The aim is to find the pressure that gives Mg2C3 (Pnnm) a lattice parameter a of 5.206 Å, within 0.005 Å. This is worked out with a series of calculations using HSE06 in VASP 6.6.1. The possible settings are 0, 3, 6 and 12 GPa. Runs at other values are not an option.

A first calculation at 0 GPa yields 5.266 Å. The value so far is too high. Since pressure usually shortens the lattice parameters, the next setting to try is 3 GPa, which gives 5.234 Å. Drawing a straight line through the last two results puts the target near 5.6 GPa. We take 6 GPa, the closest setting on offer, and get 5.206 Å. This is close enough to the target of 5.206 Å, and the search stops.